### Screening crystals that contain selenium for a target maximum zone-centre phonon frequency without LO shift

Using Quantum ESPRESSO with PBEsol, I went through 10 crystals that contain selenium one at a time to find one with a maximum zone-centre phonon frequency without LO shift of 263.2 cm⁻¹, within 6.0 cm⁻¹. Here is the mean nearest-neighbour distance for each candidate, taken from earlier calculations.

```json
[
  {"candidate": "KSe (P-62m)", "mean nearest-neighbour distance (Å)": 2.85},
  {"candidate": "SrTaSe2 (P-6m2)", "mean nearest-neighbour distance (Å)": 2.71},
  {"candidate": "Mg2Zn2Se3S (P3m1)", "mean nearest-neighbour distance (Å)": 2.44},
  {"candidate": "Cd6SeS5 (P3m1)", "mean nearest-neighbour distance (Å)": 2.54},
  {"candidate": "Pb2SeS (R-3m)", "mean nearest-neighbour distance (Å)": 2.98},
  {"candidate": "K4SeS (R-3m)", "mean nearest-neighbour distance (Å)": 3.19},
  {"candidate": "ZnCdSe2 (P6_3mc)", "mean nearest-neighbour distance (Å)": 2.49},
  {"candidate": "Cd4SeS3 (P3m1)", "mean nearest-neighbour distance (Å)": 2.54},
  {"candidate": "FeSe2 (Pnnm)", "mean nearest-neighbour distance (Å)": 2.33},
  {"candidate": "La2Se3 (P-3m1)", "mean nearest-neighbour distance (Å)": 2.97}
]
```

For crystals that contain selenium, previous results show the maximum zone-centre phonon frequency without LO shift is mostly lower where the mean nearest-neighbour distance is larger. We use this to pick the next candidate.

The first run is for Cd4SeS3: 291.5 cm⁻¹.

That's too high, so next is a crystal with a larger mean nearest-neighbour distance: KSe, at 2.85 Å. It gives 262.0 cm⁻¹.

This crystal fits the target of 263.2 cm⁻¹. The search ends here.